Locating a target mean nearest-neighbour distance among crystals of three elements

A mean nearest-neighbour distance of 1.9664 Å, within 0.0200 Å, is sought among 11 crystals of three elements, calculating the candidates one by one with MACE-MPA-0 in MACE 0.3.16. The table gives the known mean atomic mass of each candidate.

| candidate | mean atomic mass (u) |
|---|---|
| AlCu2Sb (Pmn2_1) | 69.0 |
| NbAlO4 (P-4m2) | 30.6 |
| MgHfO3 (P4/mbm) | 50.2 |
| Si2Ge3Pb (Cm) | 80.2 |
| Ta3Mo2C5 (Immm) | 79.5 |
| SiSn6O8 (F-43m) | 57.9 |
| FeCo2Pd (P2_1/m) | 70.0 |
| Y3TiO6 (Cm) | 41.1 |
| In4SbAs3 (P-43m) | 100.7 |
| KH2N (I-4) | 13.8 |
| Al5SbAs4 (I-4m2) | 55.6 |

Earlier results for crystals of three elements show that those with a higher mean atomic mass mostly have a larger mean nearest-neighbour distance. The choice of candidate follows this rule. The search starts with Ta3Mo2C5, which gives 2.2135 Å. Since the result lies above the target, the next candidate should have a lower mean atomic mass. The choice is SiSn6O8 (57.9 u), giving 1.9612 Å. The crystal sought is thus found, its value meeting the target of 1.9664 Å within the tolerance.